**Search over thickness of a film with (010) faces for a chosen density of states near the Fermi level of TiTaAl6 (C2/m)**

A density of states near the Fermi level of 0.584 states/eV per atom, within 0.020 states/eV per atom, is targeted for TiTaAl6 (C2/m) by varying the thickness of a film with (010) faces. All runs were made in GPAW 26.7.0 with PBEsol. Runs can only be performed at the following settings: 3.8, 5.7, 7.6 and 9.5 Å.

The initial run was done at 5.7 Å and yields 0.734 states/eV per atom. As the result is too high and the direction is not yet clear from one point, 7.6 Å was tried as well. This gives 0.636 states/eV per atom. The last step went the right way but not far enough, so 9.5 Å is tried next. It gives 0.586 states/eV per atom. With this, the tolerance is satisfied and the search was stopped.